The volume per atom of MnFe2CoNi8 (Pmm2) as a function of biaxial strain in the (010) plane

Calculations with MEAM, done in LAMMPS, are used to find the biaxial strain in the (010) plane at which the volume per atom of MnFe2CoNi8 (Pmm2) comes to 11.258 Å³, within a tolerance of 0.010 Å³. For reference, the available settings are -0.8, 0, +0.8 and +1.6 %, and no others.

At -0.8 %, the first calculation yields 11.168 Å³. The value so far is too low. Since stretching a crystal usually gives it more volume, the next run moves to +0.8 %, which gives 11.338 Å³. From the last two runs, a linear estimate gives roughly +0.05 %. The next run is at 0 %, the nearest available setting, with a result of 11.253 Å³. With this, the target of 11.258 Å³ is reached within the tolerance, and no further runs are needed.